We want the pressure at which the lattice parameter c of ScGe3BiTe6 (R3m) comes to 60.7122 Å, give or take 0.1000 Å. Calculations with LDA in SIESTA should tell us. The choice is restricted to the settings we can actually run, which are 0, 2, 4 and 6 GPa.

Our first run is at 0 GPa. It comes out at 62.6582 Å.

So far the result is too high. We know that pressure usually shortens the lattice parameters, so that points to 2 GPa as the next setting. It gives 61.5396 Å.

A linear estimate from the last two points puts the target near 3.5 GPa, so we run the closest setting, 4 GPa, and get 60.7686 Å.

The search ends here, since this is within the tolerance. Total: three runs.